### Finding the biaxial strain in the (001) plane that gives ZrHfGe2O8 (I-4) the wanted volume per atom

Our goal here: a volume per atom of 10.509 Å³ for ZrHfGe2O8 (I-4), within 0.020 Å³, by choosing the right biaxial strain in the (001) plane. All runs are done with MACE-MPA-0+D3(BJ) in MACE. The available settings are -0.8, 0, +0.8 and +1.6 %. Nothing in between can be computed.

Starting at 0 %, we obtain 10.546 Å³.

A value that is too high has to be corrected, and because stretching a crystal usually gives it more volume, the correction means going to -0.8 %. That run gives 10.454 Å³. Between -0.8 % and 0 % there is no further setting to try, and neither of them lands within the tolerance of the target. Of the two, 0 % comes closest with 10.546 Å³. If we draw a straight line between the results, 10.509 Å³ is reached at about -0.32 %.